Finding the share of Te replaced by S at which Ga2Tl2Te3Se (Pma2) reaches a given formation energy

At which share of Te replaced by S does the formation energy of Ga2Tl2Te3Se (Pma2) come to -0.437 eV/atom, to within 0.010 eV/atom? We answer this question with PET-OMAD-S calculations in UPET 0.3.1. Only the settings 0, 33.3, 66.7, 83.3 and 100 % may be used for runs. Intermediate values are not accessible.

Starting at 100 %, we obtain -0.588 eV/atom. The first run was placed at one end of the range of settings, and its result came out too low. Only settings on one side are left to try, so the search moves to 83.3 %, which gives -0.543 eV/atom. A linear estimate from the last two results places the target near 44 %. We therefore run at 33.3 %, the nearest setting available, and obtain -0.432 eV/atom. This agrees with the target within the tolerance, and the search concludes.